The distance to the site's neighbours of ScAl2 (cubic Laves) should reach 3.1422 Å within 0.0006 Å. The share of Sc replaced by Hf is varied to find the point. Method: r2SCAN, program: VASP. The available settings are 0, 6.25, 12.5 and 25 %. No others can be run.

First setting 25 %. The value comes out as 3.1399 Å.

An extreme setting was used for the first run. The value it gave was too low. The search can only move one way from there. 12.5 % came next. It gave 3.1420 Å.

The target was 3.1422 Å. This result is within the tolerance. No further runs are needed.